This entry follows a search among 13 crystals that contain aluminium for an effective electron mass of 0.117 mₑ, to within 0.020 mₑ. Each candidate was calculated in turn with r2SCAN in GPAW 26.7.0. For reference, here is the band gap of every candidate, taken from previous calculations.

| candidate | structure | band gap (eV) |
|---|---|---|
| Al2InP2N | Pm | 0.506 |
| Al2CdSe4 | I-4 | 2.660 |
| AlIn3N4 | Cm | 0.724 |
| Lu2Y3AlO9 | P31m | 4.985 |
| Al2O3 | R-3c | 7.205 |
| YScAlN3 | Pm | 1.001 |
| Al4PN3 | Pm-3m | 1.200 |
| AlAuTe2 | I-42d | 0.756 |
| LaLuAl2O6 | P4/mmm | 3.730 |
| YAl3F12 | Im-3m | 8.036 |
| Al3In2As4P | Cm | 1.538 |
| AlGaIn2Sb4 | I-42m | 0.550 |
| AlAgSeS | Cc | 2.109 |

Earlier data on crystals that contain aluminium point the way here. Those with a larger band gap mostly show a larger effective electron mass. A first calculation for AlAgSeS yields an effective electron mass of 0.201 mₑ. Since the value is too high, the next candidate should have a smaller band gap. That is Al3In2As4P, at 1.538 eV, and it yields 0.107 mₑ. This crystal is the one we were looking for, so the search stops here.